At which pressure does the volume per atom of Ce4Cu2AuPd (Pmmm) come to 20.980 Å³, within 0.060 Å³? This is determined by calculations with MACE-MPA-0 in MACE. The search is confined to 0, 1, 2, 3 and 4 GPa, since runs are possible at these settings only.

Starting at 3 GPa, the result is 20.556 Å³. The result so far is too low, and pressure lowers the volume per atom. On that basis the search continues with 2 GPa, which returns 20.841 Å³.

Not far enough yet. At 1 GPa, further along, the value is 21.149 Å³. The search stops here without a result inside the tolerance. The target, 20.980 Å³, falls between the values from the neighbouring settings 1 GPa and 2 GPa. Setting 2 GPa gives the closest value, 20.841 Å³. By linear interpolation, the target would be reached at about 1.5 GPa.